The goal here is to find, among 8 single layers, one with an ionisation energy of 5.643 eV, within 0.080 eV. Candidates were calculated one after another with r2SCAN in GPAW. The geometries used here come from an earlier relaxation with PBE+D3(BJ), not with the method that produced the tabulated values. The table lists the band gap of the candidates, as obtained in earlier calculations.

```
candidate	band gap (eV)
Hf3Te2SeS3	0.39
HfS2	1.55
LiBiBr4	2.90
GaCuBr4	0.55
HfSe2	0.86
Hf2TiSe6	0.32
Bi2Te2S	1.25
HfO2	5.42
```

Among single layers, a larger band gap has mostly gone with a higher ionisation energy in earlier results, and the search uses this.

First in line is LiBiBr4. Its ionisation energy is 7.272 eV. That is too high, so a crystal with a smaller band gap comes next: Hf2TiSe6, with a band gap of 0.32 eV. It gives 5.574 eV. This crystal meets the target of 5.643 eV and is the one we wanted. The search took two runs.